### Setting the mean nearest-neighbour distance of NiPt (P4/mmm) by thickness of a film with (101) faces

This memo tracks a search on NiPt (P4/mmm). The thickness of a film with (101) faces is varied until the mean nearest-neighbour distance is 2.596 Å within 0.002 Å. All runs use PBE in the unnamed code. We can run at 4.3, 8.7, 13 and 17.4 Å and at no other setting.

We begin at 8.7 Å and get 2.621 Å.

The value is above target. To find the direction, we run at 4.3 Å. Result: 2.595 Å.

This is within the tolerance. The search ends after two runs.